Problem: at which biaxial strain in the (001) plane does the volume per atom of Sc2SiGeO7 (Cm) reach 11.75 Å³, to within 0.03 Å³? This is answered by calculations with PBEsol in VASP 6.6.1. The runs are restricted to -3, -1.5, 0, +1.5 and +3 %, and no other settings are available.

Starting at 0 %, the calculation gives 11.95 Å³.

At present the value is too high. It is known that stretching a crystal usually gives it more volume, so the search moves to -1.5 %. This gives 11.77 Å³. This is within the tolerance of the target, so the search ends here.